Using PBEsol in GPAW 26.7.0, the minimum direct gap of 11 crystals that contain sulfur is calculated one at a time until one comes to 1.972 eV, within 0.060 eV. For reference, these are the formation energies of the candidates, known from earlier calculations:

```
candidate         formation energy (eV/atom)
MgCd3S4 (P2_1/m)                       −0.78
MgPbS2 (R-3m)                          −0.97
CdHgS2 (Cm)                            −0.43
Zn2SeS (P6_3mc)                        −0.74
Cu8SeSO2 (F-43m)                       −0.13
Li3SbS4 (I-42m)                        −0.85
CdHgSnS4 (I-4)                         −0.40
NaGaS2 (I4/mcm)                        −0.95
ZnS (NiAs type)                        −0.54
LuScB2S6 (R-3)                         −1.13
TiP2S6 (Fdd2)                          −0.61
```

In earlier results for crystals that contain sulfur, the ones with a higher formation energy were mostly the ones whose minimum direct gap was smaller, and that guided the order of the search. I started with TiP2S6, which gave 1.418 eV. Too low, so the search moved to a lower formation energy. The next candidate, MgCd3S4 with −0.78 eV/atom, gave 0.652 eV. The result for MgCd3S4 did not follow the rule of thumb and moved away from the target. The formation energy is clearly not the only thing that matters, so I kept going. Since the result is below the target, I moved to a lower formation energy and took LuScB2S6 (−1.13 eV/atom), which gave 1.959 eV. That matches the target of 1.972 eV within the tolerance, so this is the crystal I was looking for. It took three runs to find it.